This page follows a search among 9 crystals of space group Amm2 that contain tellurium for a minimum direct gap of 2.6 eV, within 0.1 eV. Each candidate gets its own HSE06@PBE calculation in GPAW 26.7.0. All structures come from a prior relaxation with PBEsol. For each candidate we already know the mean atomic mass, as listed below.

```
candidate     mean atomic mass (u)
Zn3HgTe4                    113.39
Zn2Cd2Te2SeS                 90.23
Zn4Te2SeS                    78.47
Cd7HgTe2Se6                 107.28
Mg3CdTe4                     86.97
Zn7HgTe2Se6                  86.70
Mg7PbTe2Se6                  69.15
Li4TeSeO8                    25.88
Ge2Pb4TeSe4S                120.80
```

The choice of candidates follows earlier results for crystals of space group Amm2 that contain tellurium, in which those with a higher mean atomic mass mostly show a smaller minimum direct gap.

We begin with Zn3HgTe4 and obtain a minimum direct gap of 1.4 eV.

We need a higher result, so we take Zn7HgTe2Se6, with a lower mean atomic mass of 86.70 u. The calculation gives 1.6 eV.

The result is too low. Next comes Mg7PbTe2Se6, whose mean atomic mass is lower at 69.15 u, and it yields 2.6 eV.

That makes this crystal the one we want, and we stop here.